We look among 13 crystals of two elements for one with a volume per atom of 16.24 Å³, within 0.60 Å³. Each candidate is calculated separately with rSCAN in VASP. Below is the mean atomic mass of each candidate, known before the search starts.

| candidate | structure | mean atomic mass (u) |
|---|---|---|
| NiCu | CsCl type | 61.1 |
| InAg3 | Cu3Au type | 109.6 |
| SiO2 | fluorite | 20.0 |
| ScB12 | Fm-3m | 13.4 |
| ZrTi | CsCl type | 69.5 |
| MoB2 | P6/mmm | 39.2 |
| InO | I4/mmm | 65.4 |
| W2Mo3 | R-3m | 131.1 |
| Al2Ru | antifluorite | 51.7 |
| Si7Sn | Pmm2 | 39.4 |
| VC | rock salt | 31.5 |
| InAs | zinc blende | 94.9 |
| TiSi | Cmmm | 38.0 |

In earlier work on crystals of two elements, crystals with a higher mean atomic mass mostly had a larger volume per atom. We rely on this trend, within crystals of two elements, to pick the next candidate.

The first calculation, for TiSi, gives 14.42 Å³.

As the value falls short of the target, the next candidate is chosen with a higher mean atomic mass. This is Al2Ru (51.7 u), which yields 16.46 Å³.

That makes it the crystal we set out to find.